Below, the biaxial strain in the (001) plane is varied for Cd2TeSe (Cm) until its band gap lies within 0.003 eV of 0.320 eV. The calculations were done in Quantum ESPRESSO with PBEsol+D3(BJ). All crystal structures were first relaxed with PBEsol, and the calculations were then done on those structures. Calculations are available only at the following settings: -2, -1, 0, +1 and +2 %.

At +1 %, the first run gives 0.311 eV.
That is too low, and one run alone does not show which way to go, so a second run is made at +2 %. It gives 0.319 eV.
Since this is within the tolerance, the search is complete.